## Search among crystals of three elements for a given minimum direct gap

Which of 9 crystals of three elements has a minimum direct gap of 2.52 eV, within 0.20 eV? The minimum direct gap is calculated with G0W0@PBE in VASP 6.6.1, one candidate at a time. The crystal structures were relaxed with r2SCAN beforehand. Known values of the mean atomic mass for all candidates:

```json
[
  {"candidate": "Al3SbAs2", "structure": "Cm", "mean atomic mass (u)": 58.8},
  {"candidate": "CaTiO3", "structure": "cubic perovskite", "mean atomic mass (u)": 27.2},
  {"candidate": "HfSiO4", "structure": "P-6m2", "mean atomic mass (u)": 45.1},
  {"candidate": "AlInP2", "structure": "P3m1", "mean atomic mass (u)": 50.9},
  {"candidate": "GaAlAs2", "structure": "P3m1", "mean atomic mass (u)": 61.6},
  {"candidate": "Si3GeO8", "structure": "C2", "mean atomic mass (u)": 23.7},
  {"candidate": "Al2SbP", "structure": "P3m1", "mean atomic mass (u)": 51.7},
  {"candidate": "LiNbO2", "structure": "P6_3/mmc", "mean atomic mass (u)": 33.0},
  {"candidate": "Cd2HgF6", "structure": "P-3m1", "mean atomic mass (u)": 59.9}
]
```

The search is guided by a trend seen in earlier results for crystals of three elements: where the mean atomic mass is higher, the minimum direct gap is mostly smaller.

For the first candidate, AlInP2, the minimum direct gap comes out as 2.31 eV. The result is too low. A crystal with a lower mean atomic mass follows, LiNbO2 at 33.0 u, and gives 2.45 eV. This is the crystal that was looked for, and the search stops here.